The task was to set the pressure so that LiSb3O8 (P2_1/c) had a band gap of 1.141 eV, within 0.020 eV. Calculations with PBEsol in VASP 6.6.1 answered it. The available settings were 0, 3, 6 and 9 GPa. No others could be used.

At 6 GPa, the first run gave 1.387 eV. The value lay above the target. One run could not tell us which way to move. At 0 GPa, we got 1.129 eV. That fell within the tolerance. No further run was needed.